Calculations with PBE+D3(BJ) in Quantum ESPRESSO determine the biaxial strain in the (0001) plane at which the mean nearest-neighbour distance of InSe (P6_3/mmc) comes to 2.662 Å, within 0.001 Å. Settings other than 0, +0.5, +1 and +1.5 % are not available.

A first run at 0 % yields 2.658 Å.

The current value is too low. It is known that stretching a crystal usually moves its atoms apart, so the search moves to +0.5 % and obtains 2.663 Å. This meets the target within the tolerance, and no further runs are needed.